The density of Al2Ir (P4/mmm) is to be brought to 7.89 g/cm³, within 0.02 g/cm³, by adjusting the biaxial strain in the (001) plane. All runs use MACE-MPA-0 in MACE 0.3.16. Results can be obtained at 0, +1, +2 and +3 %. Intermediate or additional settings are not available.

Starting at 0 %, the value obtained is 8.01 g/cm³. At this stage the result is too high. It is known that stretching a crystal usually lowers its density. The search therefore moves to +2 %, where the value is 7.75 g/cm³. From the last two runs, a linear estimate puts the target at approximately +0.9 %. The nearest setting that can be used is +1 %, which gives 7.88 g/cm³. The value is sufficiently close to the target of 7.89 g/cm³, and the search is complete after three runs.